Question: at what pressure does the minimum direct gap of Ba2TiSnO6 (P4/mmm) reach 2.221 eV, within 0.020 eV? I answered this with PBE calculations in ABINIT. The setting can only take the values 0, 4, 8 and 16 GPa.

I began at 0 GPa and got 1.864 eV. Too low at the extreme setting means the remaining settings are all on one side. The next run uses 8 GPa and returns 2.165 eV.

That step went the right way but not far enough, so next is 16 GPa: 2.223 eV. That is within the tolerance of the target, so the search stops here after three runs.